Search over biaxial strain in the (0001) plane for Ga4CdSb4Se (R3m). Target density: 5.39 g/cm³ within 0.01 g/cm³. Each run is a PET-MAD-S 1.6 calculation in UPET. Calculations can be done for -1.6, -0.8, 0, +0.8 and +1.6 % and for no other settings.

The first run is at 0 %. It gives 5.50 g/cm³.

The result is too high. From physics, stretching a crystal usually lowers its density. That points to +0.8 % as the next setting. +0.8 % gives 5.43 g/cm³.

A straight line through the last two runs reaches the target at about +1.26 %. The nearest available setting is +1.6 %. It gives 5.37 g/cm³.

+0.8 % and +1.6 % are adjacent settings. Their results bracket the target of 5.39 g/cm³. Neither lies within the tolerance. The nearer one is +1.6 %, giving 5.37 g/cm³. The target would be reached at about +1.33 % on a straight line between them.